**Matching a required maximum zone-centre phonon frequency without LO shift within crystals of two elements**

I am looking for a crystal among 11 crystals of two elements whose maximum zone-centre phonon frequency without LO shift is 92.2 cm⁻¹, give or take 20.0 cm⁻¹. Each candidate is calculated separately with vdW-DF-cx in SIESTA.

Earlier calculations give the mean nearest-neighbour distance for each candidate, as follows.

| candidate | mean nearest-neighbour distance (Å) |
|---|---|
| ZrN (rock salt) | 2.2862 |
| CuIr (WC type) | 2.6441 |
| RbBr (rock salt) | 3.4491 |
| TaSn (P6_3/mmc) | 2.7405 |
| InS (P6_3/mmc) | 2.5537 |
| NbN (rock salt) | 2.2001 |
| TiN (rock salt) | 2.1132 |
| NaF (rock salt) | 2.3562 |
| TlBi2 (P6/mmm) | 3.3300 |
| GaRu (CsCl type) | 2.6093 |
| HfN (rock salt) | 2.2598 |

Earlier results for crystals of two elements show that those with a larger mean nearest-neighbour distance mostly have a lower maximum zone-centre phonon frequency without LO shift. This relation guides the choice among the candidates.

1. The first calculation, for GaRu, gives a maximum zone-centre phonon frequency without LO shift of 226.4 cm⁻¹.
2. That is too high, so the next candidate should have a larger mean nearest-neighbour distance. I chose TaSn, whose mean nearest-neighbour distance is 2.7405 Å. It gives 231.7 cm⁻¹.
3. The rule of thumb fails for TaSn, whose result is further from the target. I note that mean nearest-neighbour distance is not decisive and go on. Since the result is above the target, I picked a crystal with a larger mean nearest-neighbour distance: TlBi2, at 3.3300 Å. It gives 78.0 cm⁻¹.

That matches the target of 92.2 cm⁻¹, and the search ends after three runs.